We want to find the strain along [0001] under uniaxial stress at which the volume per atom of Co2CuO4 (R3m) reaches 9.30 Å³, within 0.01 Å³. To answer this, we run calculations with PBEsol in VASP 6.6.1. Only the settings 0, +1, +2 and +3 % are open to us for calculations.

The search starts at 0 %, where the result is 9.27 Å³.
So far the result is too low. We know that stretching a crystal usually gives it more volume. This points to +1 %, which yields 9.30 Å³.
Since the value is within the tolerance, the search ends.